## Search over strain along [010] under uniaxial stress for a set minimum direct gap in Y4AsClO4 (P2/m)

Calculations with GLLB-SC, run in GPAW 26.7.0, are used to find the strain along [010] under uniaxial stress at which Y4AsClO4 (P2/m) has a minimum direct gap of 2.595 eV to within 0.010 eV. Structures come from an earlier relaxation with r2SCAN. Only the following settings can be calculated: -1, -0.5, 0, +0.5 and +1 %.

The first run, at 0 %, gives 2.536 eV. This lies below the target, and one point gives no direction. A second run at -1 % returns 2.410 eV.

The straight line through the two most recent runs meets the target at about +0.47 %. At +0.5 %, the nearest setting, the result is 2.595 eV. That is close enough to 2.595 eV, and the search finishes here.